At which biaxial strain in the (100) plane does the mean nearest-neighbour distance of Na6IBrO2 (P4/mmm) reach 2.5316 Å, to within 0.0010 Å? Calculations with PBE in GPAW answer the question. The available runs cover -0.5, 0, +0.5 and +1 % and nothing in between.

Starting from 0 %, the calculation gives 2.5193 Å.

The value so far is too low. Since stretching a crystal usually moves its atoms apart, the next setting to try is +0.5 %, which gives 2.5251 Å.

A linear estimate from the last two results points to about +1.06 %. We run the nearest available setting, +1 %, and get 2.5310 Å.

The value meets the target of 2.5316 Å within the tolerance. The search is complete after three runs.